Volume per atom of ZrHf2TiO8 (P-4m2) and the biaxial strain in the (001) plane required for a given value

The volume per atom of ZrHf2TiO8 (P-4m2) is to be brought to 13.428 Å³, within 0.010 Å³, by adjusting the biaxial strain in the (001) plane. Each run is a PET-OMAD-S calculation in UPET. Results can be obtained at 0, +0.8, +1.6 and +2.4 % and at no other setting.

Starting at 0 %, one obtains 13.268 Å³. Given that stretching a crystal usually gives it more volume, a value that is too low points towards +0.8 %. The run at that setting gives 13.350 Å³. From the last two runs, a linear estimate puts the target at about +1.56 %. At +1.6 %, the nearest setting to this, the result is 13.433 Å³. The result meets the target within the tolerance, and the search stops here, after three runs.